A crystal with a set volume per atom, chosen from crystals that contain lithium

Among 12 crystals that contain lithium, the aim is to find a crystal with a volume per atom of 24.690 Å³, within 0.600 Å³. The calculations use vdW-DF3-opt2 in Quantum ESPRESSO 7.5 and treat one candidate at a time.

Each candidate's mean atomic mass is known beforehand and is shown in the following table.

```
candidate      structure  mean atomic mass (u)
LiNbO3              P4mm                  29.6
Li2Ga2TeO3            C2                  41.1
LiInSeS       I2_12_12_1                  58.2
BaCaLi2Sb2         P-3m1                  72.5
Li2Ga2TeS3            C2                  47.1
LiIO3               P6_3                  36.4
Li2HfF6            P-31m                  34.0
Li2CdSnS4          I-42m                  46.7
Li2ZnSiSe2S2          C2                  41.2
LiGaSeS       I2_12_12_1                  46.9
Li2Ga2TeSe3           C2                  64.7
BaCaLi2Bi2         P-3m1                 101.5
```

The search is guided by earlier results for crystals that contain lithium, in which those with a higher mean atomic mass mostly also have a larger volume per atom.

For the first candidate, Li2Ga2TeS3, the calculated volume per atom is 22.040 Å³. The result lies below the target. The next candidate therefore has a higher mean atomic mass: LiInSeS, at 58.2 u, which gives 24.308 Å³. The search ends here, as this crystal is the one that was looked for.